Using PBE in VASP 6.6.1, we look for the strain along [100] under uniaxial stress at which Al3Ga3AsP5 (Pmm2) has a uniaxial stress of -1.30 GPa, give or take 0.10 GPa. Only the settings -1, -0.5, +0.5 and +1 % can be used for runs.

The search begins with a run at +1 %, which gives 1.23 GPa. The current value is too high. Since more stretching needs more tensile stress, the next setting has to lie on the side that corrects this, which is +0.5 %. It gives 0.62 GPa. Drawing a straight line through the last two results, we expect the target near -1.07 %. We run the closest available setting, -1 %, and get -1.27 GPa. The result is within the tolerance, which ends the search.

All runs described so far are summarized below, listed in the order they were performed.

| strain (%) | uniaxial stress (GPa) |
|---|---|
| 1 | 1.23 |
| 0.5 | 0.62 |
| -1 | -1.27 |